We sought the pressure at which the lattice parameter c of NbVN2 (P3m1) reaches 5.725 Å, within 0.001 Å, using PBE calculations in Quantum ESPRESSO. Runs can be carried out only at 0, 1.5, 3 and 6 GPa, with no intermediate settings.

The first run, at 6 GPa, gives 5.713 Å. It is known that pressure usually shortens the lattice parameters. As the value reached so far is too low, the search moves to the side this points to, where 3 GPa gives 5.720 Å. From a straight line through the last two points, the target should lie at roughly 0.9 GPa. The run at 1.5 GPa, the nearest setting available, yields 5.724 Å. With this result inside the tolerance, the search stops, having taken three runs in total.